The question here is at which biaxial strain in the (0001) plane the mean nearest-neighbour distance of SiC (wurtzite) reaches 1.8978 Å, to within 0.0010 Å. We answer it with PBEsol calculations in Quantum ESPRESSO 7.5. The runs are restricted to 0, +1, +2 and +3 %. No other settings can be used.

A first calculation at 0 % yields 1.8830 Å. The value so far is too low. Since stretching a crystal usually moves its atoms apart, the next run moves to +1 %, which gives 1.8971 Å. This meets the target of 1.8978 Å within the tolerance, so no further runs are needed.